The question is which of 12 crystals that contain silicon has a mean nearest-neighbour distance of 1.9104 Å, within 0.0300 Å. The mean nearest-neighbour distance is calculated with PBE in Quantum ESPRESSO, one candidate at a time. The table below gives the known mean atomic mass of every candidate.

\begin{tabular}{lr}
\hline
candidate & mean atomic mass (u) \\
\hline
Cs2Sr8Si3S5 (Fmm2) & 67 \\
Si3Sn (Cmcm) & 51 \\
Na4SiGeO6 (Cm) & 24 \\
V12Si2GeSn (Fm-3) & 54 \\
Si3P4 (P6\_3/m) & 30 \\
CoPd3Si8 (R-3m) & 50 \\
HfSi4GeN8 (Pm) & 34 \\
PtIrSi2 (Pmm2) & 111 \\
HfSi2N4 (Pm) & 42 \\
In2SiGeO7 (Cm) & 40 \\
NiSi (rock salt) & 43 \\
TiSiC2 (R3m) & 25 \\
\hline
\end{tabular}

Among crystals that contain silicon, a higher mean atomic mass usually goes with a larger mean nearest-neighbour distance. The search uses this to pick the next candidate.

1. The search starts with Cs2Sr8Si3S5. The result is 2.8692 Å.
2. The value is too high. The next crystal, TiSiC2, has a lower mean atomic mass of 25 u. The result is 1.9389 Å.

This crystal reaches 1.9104 Å within the tolerance. The search stops here.